Biaxial strain in the (001) plane required for a given density of WMo3C4 (Pmm2)

Calculations with SevenNet-0 in SevenNet are used to find the biaxial strain in the (001) plane that gives WMo3C4 (Pmm2) a density of 10.253 g/cm³, with a tolerance of 0.010 g/cm³. Runs are available at 0, +0.8, +1.6 and +2.4 % and at no intermediate or further settings.

The run at +1.6 % is the first and gives 10.113 g/cm³.

The result so far is too low. Since stretching a crystal usually lowers its density, the next run used 0 %, which gave 10.249 g/cm³. This meets the target within the tolerance. The search stops here, with two runs made in total.